The strain along [100] under uniaxial stress that brings the uniaxial stress of KLaSn2O6 (P4/mmm) to -6.40 GPa ± 0.60 GPa is sought, using MACE-MPA-0 in MACE 0.3.16. Only the following settings are available for runs: -2.4, -1.2, +1.2 and +2.4 %.

At +1.2 %, the result is 2.62 GPa. The current value is too high, and more stretching needs more tensile stress. The search therefore moves to -2.4 %. The result there is -6.11 GPa. With this result inside the tolerance, the search ends. It took two runs.